**Hf2TaNbC4 (C2/m): setting the strain normal to the plane through the choice of biaxial strain in the (001) plane**

I searched for the biaxial strain in the (001) plane that gives Hf2TaNbC4 (C2/m) a strain normal to the plane of 0.78 %, accepting a deviation of 0.10 %. All runs used r2SCAN with VASP. It should be said that the calculations are restricted to -3, -1.5, +1.5 and +3 %.

At +3 %, the calculation gives -1.38 %.
At this point the result is too low. It is known that a crystal that is stretched in a plane usually gets thinner across it, so the search moves to +1.5 %. This gives -0.71 %.
Drawing a straight line through the two most recent points puts the target near -1.8 %, so the next run is at -1.5 %, the closest setting available, and it yields 0.74 %.
The result is within the tolerance, which ends the search after three runs.

For completeness, the runs are listed here in the order in which they were done.

| strain (%) | normal strain (%) |
|---|---|
| 3 | -1.38 |
| 1.5 | -0.71 |
| -1.5 | 0.74 |